For InBiSe (P3m1), the biaxial strain in the (0001) plane giving a volume per atom of 27.719 Å³, within 0.020 Å³, was sought. The runs used PBE+D3(BJ) in VASP. Runs were available for -0.8, 0, +0.8 and +1.6 %, and only for these.

The run at +1.6 % came first and yielded 27.880 Å³.

It is known that stretching a crystal usually gives it more volume. With the value too high, 0 % was chosen next and gave 27.574 Å³.

The straight line through the last two points crossed the target at about +0.76 %. At +0.8 %, the nearest setting, the result was 27.710 Å³.

With this the target of 27.719 Å³ was met within the tolerance, and the search stopped.